**Finding the pressure that gives NiCu (R-3m) the wanted density**

At which pressure does the density of NiCu (R-3m) reach 9.198 g/cm³, within 0.010 g/cm³? I answer this question with PBE calculations in SIESTA 5.4.2. For this question, I am limited to 0, 1.5, 3 and 4.5 GPa.

A run at 0 GPa comes first, and it yields 9.039 g/cm³.
My result is too low at this point. Since pressure raises the density, the next setting should be 1.5 GPa. It gives 9.125 g/cm³.
A linear estimate based on the last two runs gives about 2.8 GPa. Since 3 GPa is the nearest setting available, I run it and find 9.194 g/cm³.
The run at 3 GPa gives 9.194 g/cm³ and so meets the target. I stop here.